For TiTaGe2O6 (Fm-3m) we seek the pressure that brings its density to 6.43 g/cm³, allowing a tolerance of 0.02 g/cm³. The calculations are run with SevenNet-l3i5 in SevenNet 0.13.0. The calculations can be carried out only at the following settings: 0, 4, 8 and 16 GPa.

At 0 GPa the calculation gives 6.30 g/cm³. Our value is too low at this stage. Since pressure raises the density, the next setting to try is 8 GPa, and it gives 6.53 g/cm³.

From a linear estimate, about 4.5 GPa should hit the target. The closest available setting is 4 GPa, and its result is 6.42 g/cm³. The value is now close enough to 6.43 g/cm³, and no further runs are needed.